**Finding the pressure that gives Ga (Cmce) a chosen minimum optical phonon frequency**

For Ga (Cmce), we look for the pressure at which the minimum optical phonon frequency equals 98 cm⁻¹ within 1 cm⁻¹. Each run uses PBEsol in the unnamed code. Our calculations admit no settings other than 0, 5, 10 and 20 GPa.

We begin at 0 GPa and obtain 69 cm⁻¹.

With the first run at the outermost setting and its value too low, all remaining settings lie on a single side. The calculation therefore continues with 5 GPa, which yields 78 cm⁻¹.

A straight line through the two latest runs meets the target near 16.1 GPa. The closest setting on offer is 20 GPa. It returns 98 cm⁻¹.

Here the result reaches the target of 98 cm⁻¹ within the tolerance, and the search ends.